## Screening silicon vacancies for a prescribed defect formation energy

A crystal with a defect formation energy of 8.968 eV, within 0.400 eV, is sought among 10 silicon vacancies. One candidate at a time is calculated with PBE in Quantum ESPRESSO.

For each candidate, the outward shift of the neighbours has been calculated before. These values are summarised in the table that follows.

```
candidate,crystal structure,defect,mean outward shift of neighbours (Å)
Si7Ge2Sn,R3m,"Si vacancy (site 7 of 7), cell of 29 atoms",-0.3
Si5GeN8,R-3m,"Si vacancy (4-fold site), cell of 27 atoms",0.2
VWMo2Si8,I-4m2,"Si vacancy (next to 3 Mo, 5 Si and 2 W), cell of 23 atoms",0.0
MnSiO4,Cmmm,"Si vacancy, cell of 35 atoms",0.2
ZrSiC2,Pmc2_1,"Si vacancy, cell of 31 atoms",0.0
SiC,P3m1,"Si vacancy (site 2 of 5), cell of 39 atoms",0.3
RbAlSiO4,P6_3,"Si vacancy, cell of 41 atoms",0.3
ZrVSi,P4/nmm,"Si vacancy, cell of 23 atoms",0.0
Si3Ge5,P-43m,"Si vacancy, cell of 31 atoms",-0.2
Si3Ge3N8,R-3m,"Si vacancy (6-fold site), cell of 27 atoms",0.1
```

Earlier results are available for silicon vacancies. They show that the defect formation energy mostly rises with the outward shift of the neighbours, so a larger outward shift of the neighbours points to a higher defect formation energy. This guides the selection. The first calculation, for the Si vacancy in RbAlSiO4, gives 15.688 eV. The result is above the target. A smaller outward shift of the neighbours is chosen next: the Si vacancy in VWMo2Si8, with 0.0 Å, which gives 2.875 eV. The last two results, joined by a straight line, point to an outward shift of the neighbours of about 0.1 Å. The Si vacancy in Si3Ge3N8 is nearest among those left (0.1 Å) and gives 9.028 eV. The result agrees with the target of 8.968 eV within the tolerance. This crystal is the one looked for.